The pressure at which the lattice parameter a of Hf2Nb (P-3m1) reaches 3.205 Å, within 0.002 Å, was determined by calculations with PBE in VASP. Calculations are restricted to the settings 0, 1, 2 and 4 GPa, and no others can be run.

The search was started at 0 GPa, where 3.216 Å was obtained. So far the value is too high. The next setting, 2 GPa, was picked on the side indicated by the fact that pressure usually shortens the lattice parameters, and it gave 3.197 Å. By a linear estimate through the last two runs, about 1.2 GPa would be needed. At 1 GPa, the nearest setting available, 3.206 Å was obtained. The tolerance is met by this value, so the search was concluded.

The table below gives every run mentioned above, in the sequence in which it was carried out.

```
pressure (GPa)  a (Å)
0               3.216
2               3.197
1               3.206
```